At which biaxial strain in the (10-10) plane does the band gap of Mg2AsI (P3m1) reach 2.076 eV, within 0.005 eV? Calculations with r2SCAN in VASP 6.6.1 answer this. The crystal structures were relaxed beforehand with another method, PBEsol. Only the values -2.25, -1.5, -0.75 and 0 % can be sampled in the calculations.

The search begins at 0 %, which gives 2.187 eV.

Run one used the outermost setting, and the value came out too high. The remaining settings are all on one side. The search moved to -0.75 %. This run gave 2.168 eV.

The value moved toward the target but did not reach it. The next run goes further, to -1.5 %. It gives 2.119 eV.

From a straight line through the last two points, the target lies at about -2.16 %. The run at -2.25 % gives 2.079 eV.

The target is reached at -2.25 %, where the value is 2.079 eV. This took four runs.